### How I picked one of the crystals of four elements for its mean nearest-neighbour distance

Here the goal is a mean nearest-neighbour distance of 1.974 Å, to within 0.020 Å, among 15 crystals of four elements. I did the calculations one by one with PET-MAD-S 1.6 in UPET 0.3.1. The table below gives the known mean atomic mass of each candidate.

| candidate | structure | mean atomic mass (u) |
|---|---|---|
| Cs2CdAu4S4 | Ibam | 117.67 |
| ZrVSiGe | Pmm2 | 60.72 |
| BaSrCdAs2 | P3m1 | 97.44 |
| Zr3HfC2N2 | Cm | 63.02 |
| TaNb2Si3C6 | P3m1 | 43.59 |
| Zn5Hg3SeS7 | P3m1 | 77.00 |
| Si3Ge5SnPb | P1 | 77.33 |
| AlGaInN3 | Cm | 42.26 |
| Nb8Ni2SiSn | P422 | 83.95 |
| Si8Ge6SnPb5 | Pm | 90.76 |
| HfTiMo2S8 | C2/m | 56.23 |
| AlGa2InS6 | R3 | 47.36 |
| ZrHfTi2N4 | R-3m | 52.68 |
| Zn6CdHgS8 | P3m1 | 60.11 |
| AlGa5As4P2 | Pmm2 | 61.44 |

In earlier results for crystals of four elements, the ones with a higher mean atomic mass mostly had a larger mean nearest-neighbour distance, which is what I used here. The first candidate is AlGaInN3, and its mean nearest-neighbour distance comes out as 1.946 Å. That is too low. The next candidate has a higher mean atomic mass. It is AlGa2InS6, at 47.36 u, and it gives 2.403 Å. A straight line through the last two results puts the target at a mean atomic mass of about 42.57 u. Of the candidates left, TaNb2Si3C6 comes nearest with 43.59 u, and it gives 1.960 Å. That matches 1.974 Å, so this is the crystal I was after, found in three runs.